Setting the density of Zn3CdO4 (Amm2) through the share of O replaced by S

The aim is to find the share of O replaced by S at which Zn3CdO4 (Amm2) has a density of 5.161 g/cm³, to within 0.100 g/cm³. Calculations use PBEsol in the unnamed code. Runs are possible only at 0, 25, 50, 75 and 100 %.

A first calculation at 100 % yields 4.201 g/cm³. The search started at an end of the range. That result is too low. The remaining settings all lie on one side. We run 75 % next and obtain 4.543 g/cm³. From a straight line through the last two points, the target lies at about 30 %. The run at 25 % gives 5.472 g/cm³. A linear estimate from the last two runs puts the target near 42 %. We run at 50 %, the closest setting, and get 4.934 g/cm³. Between 25 % and 50 % there is no further setting to try. Their results enclose 5.161 g/cm³, yet neither is within the tolerance. The closer one is 50 %, at 4.934 g/cm³. A linear estimate places the target near 39 %.

Runs, in the order they were made:

| share replaced (%) | density (g/cm³) |
|---|---|
| 100 | 4.201 |
| 75 | 4.543 |
| 25 | 5.472 |
| 50 | 4.934 |